Effect of biaxial strain in the (0001) plane on the density of TaNbIn2Fe4 (R-3m)

The aim is to find the biaxial strain in the (0001) plane at which the density of TaNbIn2Fe4 (R-3m) reaches 10.4 g/cm³, within 0.1 g/cm³. This is determined by calculations with revPBE in SIESTA. No settings other than -1.2, 0, +1.2 and +2.4 % are accessible to calculation.

A first calculation at 0 % gives a value of 10.2 g/cm³.

At this stage the result was too low. It is known that stretching a crystal usually lowers its density. Accordingly, the search moved to -1.2 %, where the calculated value was 10.4 g/cm³.

This result lies within the tolerance, and the search ended.